Finding the biaxial strain in the (100) plane at which ZrHfTiSiO8 (P2) reaches a target mean nearest-neighbour distance

In this section I look for the biaxial strain in the (100) plane that brings the mean nearest-neighbour distance of ZrHfTiSiO8 (P2) to 1.894 Å, within 0.001 Å, with calculations done in MACE at the MACE-MPA-0+D3(BJ) level. Only the settings -2, -1, 0, +1 and +2 % were available for the runs.

At 0 %, the first calculation gives 1.889 Å. It is known that stretching a crystal usually moves its atoms apart. As the current value was too low, this pointed towards +2 %, and that run returned 1.898 Å. Drawing a straight line through the last two results, the target would be reached at about +1.1 %. The closest setting available is +1 %, and it gives 1.894 Å. This is close enough to the target of 1.894 Å, so the search ended after three runs.